Screening crystals of two elements by maximum zone-centre phonon frequency without LO shift

Which of 11 crystals of two elements has a maximum zone-centre phonon frequency without LO shift of 159 cm⁻¹, within 10 cm⁻¹? To answer this, we calculated the maximum zone-centre phonon frequency without LO shift of the candidates one at a time, with SevenNet-l3i5 in SevenNet 0.13.0. The mean nearest-neighbour distance of each candidate is known from earlier calculations and is listed in the table below.

```
candidate,mean nearest-neighbour distance (Å)
PdPt2 (CdI2 type),2.8046
Hf2Cu (I4/mmm),2.8396
NbC (rock salt),2.2527
TiO2 (I4_1/amd),1.9497
Pt2Si3 (P-3m1),2.4846
GaFe3 (Cu3Au type),2.5835
Ni4Pd (C2/m),2.4720
HfRh3 (Cu3Au type),2.7955
MnSi2 (fluorite),2.3868
ZnNi3 (Cu3Au type),2.5245
Al4Co (R-3m),2.5783
```

Since earlier work on crystals of two elements found that a larger mean nearest-neighbour distance usually accompanies a lower maximum zone-centre phonon frequency without LO shift, the candidates were chosen with this in mind. Our starting point was Pt2Si3, for which the calculation gave 314 cm⁻¹. This is too high, so we turned next to a crystal with a larger mean nearest-neighbour distance, namely HfRh3, whose mean nearest-neighbour distance is 2.7955 Å. It gave 191 cm⁻¹. The result was too high. We therefore chose a candidate with a larger mean nearest-neighbour distance, Hf2Cu with 2.8396 Å, and obtained 154 cm⁻¹. The search therefore stopped with this crystal as the one being looked for.